Target effective electron mass: candidates among crystals that contain oxygen

Using CP2K with rev-vdW-DF2, we calculate the effective electron mass of 13 crystals that contain oxygen one by one until one comes to 0.72 mₑ, within 0.08 mₑ. The crystal structures had been relaxed with r2SCAN before these calculations. For each candidate, the band gap is known from earlier calculations and is shown below.

| candidate | band gap (eV) |
|---|---|
| In2Sn2O7 (Fd-3m) | 0.569 |
| MgSO4 (Cmcm) | 5.730 |
| Zr2HfTiO8 (I-42m) | 3.419 |
| Si3GeO8 (C2) | 4.750 |
| CaHfO3 (cubic perovskite) | 3.740 |
| CaTiO3 (cubic perovskite) | 1.867 |
| ScTaO4 (P2_1) | 3.180 |
| Si3GeO8 (P2/m) | 3.905 |
| Sr2ZrTiO6 (I4/m) | 2.619 |
| Ba3ZrTi2O9 (Pmm2) | 2.083 |
| Sr2AlBiO6 (Fm-3m) | 0.473 |
| Sr2TaAlO6 (P4/mmm) | 1.163 |
| CaSnO3 (cubic perovskite) | 1.636 |

In earlier results for crystals that contain oxygen, the band gap and the effective electron mass mostly rose together, with a larger band gap matching a larger effective electron mass. This informs which candidate comes next. The first candidate is Sr2AlBiO6, and its effective electron mass comes out as 0.18 mₑ. Too low. The next choice is CaSnO3, whose band gap of 1.636 eV is larger, and its result is 0.21 mₑ. To raise the value, the next candidate has a larger band gap. This is Sr2ZrTiO6 at 2.619 eV, giving 0.73 mₑ. This is within the tolerance, so this crystal is the one sought.